Targeting a specified volume per atom in Pb6SeS5 (P-3m1) through control of biaxial strain in the (0001) plane

The aim is to find the biaxial strain in the (0001) plane at which the volume per atom of Pb6SeS5 (P-3m1) reaches 29.235 Å³, within 0.060 Å³. This is determined by a series of PBE calculations in CP2K. Calculations are available only at the following settings: 0, +1.5, +3 and +4.5 %.

The first run, at +1.5 %, gives 28.428 Å³.

The result up to this point is too low. Given that stretching a crystal usually gives it more volume, the setting +4.5 % is examined next. It gives 29.198 Å³. This value satisfies the tolerance, and the search therefore ends.